The aim is to find the shear strain between [001] and [010] at which ZrPtSi (Pnma) has a mean nearest-neighbour distance of 2.576 Å, to within 0.002 Å. Runs are made with MACE-MPA-0 in MACE. The available settings are 0, +1.8, +3.6 and +5.4 %. Runs at other values are not possible.

The first run, at 0 %, gives 2.589 Å.

First run: extreme setting, value too high. Only the settings on one side remain, so +1.8 % comes next. Result: 2.575 Å.

That is close enough to the target 2.576 Å, and the search ends after two runs.